The question is at which pressure the volume per atom of Ge6TeSe5 (C2/m) reaches 21.6 Å³, within 0.1 Å³. Calculations with r2SCAN in VASP answer it. The permitted settings are 0, 2, 4 and 8 GPa. Runs at other settings are not possible.

The first run, at 0 GPa, gives 23.5 Å³.

The value so far is too high. It is known that pressure lowers the volume per atom. The next setting is chosen on the side this points to. That setting is 4 GPa. It gives 21.6 Å³. The tolerance is met. The search is complete after two runs.